### Finding the pressure that gives HfW3Mo2N6 (P-3m1) a chosen lattice parameter c

What pressure brings the lattice parameter c of HfW3Mo2N6 (P-3m1) to 17.5026 Å? We accept anything within 0.0070 Å and find it with SevenNet-0 calculations in SevenNet 0.13.0. Keep in mind that runs are possible only at 0, 4, 8 and 16 GPa, and at no other setting.

First we try 0 GPa. The result is 17.5351 Å. Here the physics tells us where to go: pressure usually shortens the lattice parameters. Our value is too high, so we step to 8 GPa and get 17.4679 Å. If we draw a straight line through the last two points, it hits the target near 3.9 GPa. So we run at 4 GPa, the closest available setting, and get 17.5019 Å. This is close enough to 17.5026 Å, and we can stop after three runs.